The task is to find which of 14 crystals of space group Pmm2 has a transverse speed of sound of 2.81 km/s, within 0.07 km/s. We calculate the transverse speed of sound for one candidate at a time with MACE-MPA-0 in MACE 0.3.16.

The following table gives the known mean atomic mass for each candidate.

```
candidate   mean atomic mass (u)
FeCoNi2                    58.04
CoAg2Sn                    98.35
Mg3CdTe3Se                 80.89
Ti2SiC                     33.96
TiNbPb2O6                  65.12
Co6NiPd                    64.84
Ga4SbAs2P                  72.68
FeNiPdPt                  104.01
MnCoNiPd                   69.75
NbMoN2                     54.22
Ge2SnPb                   117.79
Ni4BiAs3                   83.56
Ni3Ir                      92.07
MnCoCuPd                   70.96
```

We can use a trend from earlier results here. For crystals of space group Pmm2, those with a higher mean atomic mass mostly have a lower transverse speed of sound.

The first candidate is FeCoNi2, and its transverse speed of sound comes out as 3.29 km/s.

Too high. We pick MnCoCuPd, whose mean atomic mass is higher at 70.96 u, and obtain 2.73 km/s.

Fitting a straight line to the last two results gives a mean atomic mass of about 69.11 u. The best match left is MnCoNiPd (69.75 u), which comes out at 2.88 km/s.

With this result, the crystal we were after has been found.